The aim is to find the pressure at which RbBr (rock salt) has a band gap of 4.61 eV to within 0.03 eV. Each run is a PW91 calculation in FLEUR MaX-R8.1. The crystal structures had been relaxed with PBEsol before these calculations. The accessible settings are limited to 0, 1.5, 3 and 4.5 GPa.

The search begins at 0 GPa, with a result of 4.38 eV.

Too low a value from the first run, made at the outermost setting, leaves one side to search. Running 1.5 GPa next yields 4.61 eV. The tolerance is met, and the search concludes.